**Thickness of a film with (10-10) faces as a handle on the minimum direct gap of AlP (wurtzite)**

Using PBE in GPAW, we vary the thickness of a film with (10-10) faces for AlP (wurtzite) until its minimum direct gap comes to 2.136 eV, within 0.010 eV. Only the settings 6.7, 10, 13.4 and 16.7 Å are available for runs.

Starting at 10 Å, we get 1.952 eV. The result lies too low. A single run shows no direction, so we add one at 16.7 Å, giving 1.938 eV.

Since the last step went the wrong way, we try 6.7 Å on the opposite side. It gives 2.136 eV. This meets the target of 2.136 eV within the tolerance, so no further runs are needed. In total the search took three runs.

All of the runs mentioned so far are collected below in the order they were made.

| thickness (Å) | minimum direct gap (eV) |
|---|---|
| 10 | 1.952 |
| 16.7 | 1.938 |
| 6.7 | 2.136 |